The in-plane stress of K2OsBrCl5 (I4mm) as a function of biaxial strain in the (001) plane

The aim of this series is to determine at which biaxial strain in the (001) plane the in-plane stress of K2OsBrCl5 (I4mm) reaches -0.186 GPa, within 0.040 GPa. Calculations with SevenNet-l3i5 in SevenNet are used to answer this. It should be noted that results can be obtained only at -3, -1.5, +1.5 and +3 %.

The initial run was made at -3 % and produced -0.464 GPa.
Because more stretching needs more tensile stress, a value that is too low indicates which side of the range to pursue. The run at +1.5 % was chosen on that basis and yields 0.160 GPa.
On a straight-line estimate through the last two results, the target lies at about -1.0 %. The next run was therefore made at -1.5 %, the nearest possible setting, and gave -0.194 GPa.
The tolerance is met, and the search is accordingly closed.